I want to know at what biaxial strain in the (0001) plane the minimum direct gap of AlGa2N3 (P3m1) comes to 2.296 eV, within 0.030 eV, and I determine this from PBE calculations run in FLEUR. The crystal structures were relaxed beforehand with PBEsol. My runs are limited to 0, +1.5, +3 and +4.5 %.

My first setting was 0 %, which gives 2.354 eV.

The first run was at the end of the setting range, and its value was too high. With only one direction left, I moved to +1.5 %, which gave 2.207 eV. I found no setting that works. 0 % and +1.5 % are adjacent settings whose results bracket 2.296 eV, yet both miss it by more than the tolerance. The nearer one is 0 %, at 2.354 eV. Linear interpolation puts the target at roughly +0.6 %.